Finding the biaxial strain in the (001) plane at which ZrHf3O8 (P-42m) reaches a target density

We determine at what biaxial strain in the (001) plane the density of ZrHf3O8 (P-42m) comes to 9.21 g/cm³ within a tolerance of 0.01 g/cm³. The calculations are carried out with PBE in CP2K. Within the present set of calculations, the setting can take only the values -0.5, 0, +0.5 and +1 %, and values in between are not accessible.

The first run, at 0 %, gives 9.35 g/cm³.

As the current result is too high and stretching a crystal usually lowers its density, the search continues on the side this indicates, with +1 %. That run gives 9.21 g/cm³.

The target of 9.21 g/cm³ is thus met within the tolerance, which concludes the search.